The question is which of 13 crystals of three elements has a density equal to 6.16 g/cm³ to within 0.20 g/cm³. Candidates are calculated one after another with AM05, using SIESTA. For guidance, the previously known mean atomic mass of each candidate is listed.

| candidate | mean atomic mass (u) |
|---|---|
| Si3Ge4Pb (P-43m) | 72.7 |
| AlGa5N6 (P3m1) | 38.3 |
| Sc3Au2Pt (P-3m1) | 120.6 |
| Al4PN3 (P-43m) | 22.6 |
| GaNi5P (P4/mmm) | 56.3 |
| Pb2TeS (P4/mmm) | 143.5 |
| Al4Ni3Ru (P4/mmm) | 48.1 |
| CaSnO3 (I4/mcm) | 41.4 |
| Cd2PCl (R-3m) | 72.8 |
| Ca3BiP (P-6m2) | 72.0 |
| Si3Sn2C (Imm2) | 55.6 |
| GaCd3N (Pm-3m) | 84.2 |
| CaAl2Si2 (P-3m1) | 30.0 |

The choice is guided by earlier results for crystals of three elements: in these, the density is mostly higher where the mean atomic mass is higher.

Candidate 1: Al4PN3. Calculated density: 2.95 g/cm³. Below target. Selecting a higher mean atomic mass: Ca3BiP, mean atomic mass 72.0 u, result 3.33 g/cm³. Since the value falls short of the target, the search moves to a higher mean atomic mass. Sc3Au2Pt, at 120.6 u, gives 10.92 g/cm³. Linear estimate: target at mean atomic mass ≈ 90.1 u. Nearest remaining candidate: GaCd3N, mean atomic mass 84.2 u. Result: 7.35 g/cm³. Assuming a linear relation between the last two points gives 72.1 u. The remaining candidate closest to this in mean atomic mass is Si3Ge4Pb (72.7 u). Its value is 5.06 g/cm³. The two most recent results, on a straight line, reach the target at a mean atomic mass of approximately 78.2 u. Calculated next: Cd2PCl (72.8 u), with 5.51 g/cm³. Search terminated without result. From the results so far and the search rule, the sought crystal should have a mean atomic mass between 72.8 u and 84.2 u. None of the untried candidates falls in this interval. Closest value obtained: 5.51 g/cm³, for Cd2PCl.